Searching crystals that contain titanium for a given volume per atom

Which of these 9 crystals that contain titanium has a volume per atom of 17.0 Å³, within 0.3 Å³? We'll check them one by one, using PBEsol in the unnamed plane-wave code.

Here's the mean atomic mass of each candidate. That part is known already.

| candidate | mean atomic mass (u) |
|---|---|
| TiAlNiAg (P4mm) | 60.4 |
| Ti2NbC3 (P-3m1) | 37.4 |
| HfTiMo2O8 (P2/m) | 45.5 |
| Ti3MoN4 (Cmmm) | 36.9 |
| Ti2O3 (R-3c) | 28.7 |
| TiNbAlW (P4mm) | 87.9 |
| Ti2CoCuSb2 (R3m) | 77.0 |
| Sr2TiRuO6 (I4/m) | 42.0 |
| HfTi2GeO8 (Pm) | 39.6 |

We look at earlier results for crystals that contain titanium. Those with a higher mean atomic mass mostly show a larger volume per atom. So we choose with that in mind.

1. Start with Ti2O3. It comes out at 10.2 Å³.
2. That's below the target. We go for a higher mean atomic mass: TiAlNiAg, with 60.4 u. Result: 14.3 Å³.
3. The straight line through the last two results hits the target near 81.3 u in mean atomic mass. Of the crystals left, Ti2CoCuSb2 is nearest, with 77.0 u. It comes out at 17.1 Å³.

This crystal fits. The search ends here.